## Which strain along [0001] under uniaxial stress gives La2Lu2Y2O9 (P3m1) the wanted transverse strain

At what strain along [0001] under uniaxial stress does the transverse strain of La2Lu2Y2O9 (P3m1) come to 0.30 % within 0.06 %? I determined this with PBE calculations in the unnamed code. The available runs cover -2.4, -1.2, +1.2 and +2.4 % and nothing in between.

The first run, at -2.4 %, gives 0.64 %.

With the value too high, I used what is known from physics: a crystal that is stretched in one direction usually shrinks across it. That pointed me to +1.2 %, and the run gave -0.30 %.

From a straight line through the last two runs I expect the target near -1.1 %, so I go to -1.2 %, the closest available. The result is 0.31 %.

This result meets the target within the tolerance, and three runs were enough.

Each run discussed in this entry appears in the following table, in the order it was made.

```
strain (%)	transverse strain (%)
-2.4	0.64
1.2	-0.30
-1.2	0.31
```